Finding the strain along [110] under uniaxial stress at which AlPd (CsCl type) reaches the wanted uniaxial stress

To see where the uniaxial stress of AlPd (CsCl type) comes to 1.0 GPa within 0.2 GPa, I varied the strain along [110] under uniaxial stress and calculated each case with PBE in CP2K 2026.2. The settings available to me are -1.6, -0.8, +0.8 and +1.6 %, and nothing in between.

At −0.8 %, the first result was −1.0 GPa. The last result was too low, and since more stretching needs more tensile stress, +1.6 % was the sensible next setting. That run gave 2.2 GPa.

A linear estimate from the two latest runs gives about +0.70 %. The nearest available setting is +0.8 %, and there the result was 1.1 GPa. This meets the target of 1.0 GPa within the tolerance, and I ended the search after three runs.

I have put all of these runs in a table below, in the order they were done.

```
strain (%)  uniaxial stress (GPa)
−0.8                         −1.0
1.6                           2.2
0.8                           1.1
```